Which thickness of a film with (100) faces gives HfO2 (P4_2/nmc) the wanted electron affinity

The aim was to find the thickness of a film with (100) faces at which the electron affinity of HfO2 (P4_2/nmc) reached 1.664 eV, within 0.010 eV. Calculations with HSE06@PBE in GPAW were used. Structure relaxation had been done earlier with PBEsol. Runs were possible only at 3.6, 5.3, 7.1 and 8.9 Å.

At 8.9 Å, the first run gave 1.395 eV. An initial value below the target, obtained at the limit of the range, left settings on only one side to try. Next was 7.1 Å: 1.519 eV.

Since the last step had not gone far enough, the search continued to 5.3 Å, which gave 1.628 eV. The result moved toward the target but fell short. A run further on, at 3.6 Å, gave 1.671 eV. As this lay within the tolerance, the search stopped here, having used four runs.